I tried to determine the pressure at which ZnGa6SiN8 (Pm) reaches a mean nearest-neighbour distance of 1.861 Å, allowing a deviation of 0.002 Å. All runs were done with PBEsol in VASP. My calculations are limited to the settings 0, 3, 6, 9 and 12 GPa.

I started at 0 GPa and got 1.884 Å. The value so far was too high. Since pressure usually brings the atoms closer together, I moved to 3 GPa, which gave 1.875 Å.

Using the last two runs for a linear estimate, I expected the target at roughly 7.7 GPa. At 9 GPa, the closest setting I had, the result was 1.860 Å. That is close enough to the target of 1.861 Å, and the search ended after three runs.